Setting the mean nearest-neighbour distance of Pt3W (I4/mmm) through the biaxial strain in the (001) plane

Runs with EAM in LAMMPS are to find the biaxial strain in the (001) plane at which the mean nearest-neighbour distance of Pt3W (I4/mmm) is 2.7802 Å, within 0.0030 Å. Runs are possible only at -2.25, -1.5, -0.75 and 0 %.

At -2.25 % the result is 2.7578 Å.

Value too low. Because stretching a crystal usually moves its atoms apart, the search moves to -0.75 %. Result: 2.8001 Å.

A straight line through the last two runs reaches the target near -1.46 %. The nearest available setting is -1.5 %, which gives 2.7789 Å.

This is within tolerance, and the search ends after three runs.